### Finding the biaxial strain in the plane normal to [001] that gives CdSe (zinc blende) a desired pressure

The question addressed here is at which biaxial strain in the plane normal to [001] the pressure of CdSe (zinc blende) reaches 0.14 GPa, within 0.06 GPa, and it is answered by LDA calculations in the unnamed plane-wave code. Calculations are available only at -3, -2.5, -2, -1.5, -1, -0.5, +0.5, +1, +1.5 and +3 %, so the answer can be given only in terms of these settings.

The first run, at -2.5 %, gives 0.82 GPa. The present value is too high. Given that stretching a crystal lowers the pressure in it, the appropriate step is towards -1.5 %, and the run at that setting returned 0.48 GPa. From a straight line through the last two results, the target should be reached at about -0.50 %, and the run at the nearest available setting, -0.5 %, yields 0.16 GPa. This falls within the tolerance around the target of 0.14 GPa, so the search closes after three runs.